Target: an elastic constant C11 of 108.97 GPa, within 4.00 GPa. Candidates: 12 crystals of space group P-43m. Each is calculated in turn with r2SCAN, using GPAW 26.7.0.

From earlier calculations, the candidates have the following formation energies:

```json
[
  {"candidate": "Zn4TeSe3", "formation energy (eV/atom)": -0.7646},
  {"candidate": "Si3Bi4", "formation energy (eV/atom)": 0.3016},
  {"candidate": "SiGe7", "formation energy (eV/atom)": 0.0076},
  {"candidate": "In4SbAs3", "formation energy (eV/atom)": -0.3419},
  {"candidate": "Si3Ge5", "formation energy (eV/atom)": 0.0179},
  {"candidate": "Ga4SbAs3", "formation energy (eV/atom)": -0.3770},
  {"candidate": "Al4SbAs3", "formation energy (eV/atom)": -0.5161},
  {"candidate": "Al4As3P", "formation energy (eV/atom)": -0.6605},
  {"candidate": "Si7Ge", "formation energy (eV/atom)": 0.0068},
  {"candidate": "Ge5C3", "formation energy (eV/atom)": 0.5737},
  {"candidate": "ZnCd3Te4", "formation energy (eV/atom)": -0.5591},
  {"candidate": "Ge7C", "formation energy (eV/atom)": 0.3060}
]
```

In earlier results for crystals of space group P-43m, formation energies and elastic constants C11 mostly rise together. A higher formation energy thus suggests a higher elastic constant C11. Starting with Ge7C, the calculation gives 147.04 GPa. The value exceeds the target, so the choice moves to a lower formation energy. Si7Ge (0.0068 eV/atom) gives 162.42 GPa. Against the rule of thumb, the result for Si7Ge lies further from the target. Formation energy alone does not decide the outcome, and the search goes on. Since the value is too high, the next candidate has a lower formation energy: Ga4SbAs3, with -0.3770 eV/atom. Result: 109.34 GPa. This crystal meets the target 108.97 GPa, and the search ends.